Tuning the bulk modulus of AlOs (CsCl type) by share of Os replaced by Ru

The target is a bulk modulus of 228.44 GPa for AlOs (CsCl type), with a tolerance of 2.00 GPa. The share of Os replaced by Ru is varied between runs, each calculated with PBEsol in VASP 6.6.1. At settings other than 0, 25, 50, 75 and 100 %, no runs could be done.

At 25 %, the first calculation yields 246.82 GPa. The value lies above the target. To establish the direction of change, a further run is made at 50 %, which yields 237.97 GPa.

By a linear estimate based on the last two runs, the target lies at about 77 %. The next run is therefore at 75 %, with the result 229.12 GPa. This result is close enough to the target of 228.44 GPa, so the search stops here, after three runs in total.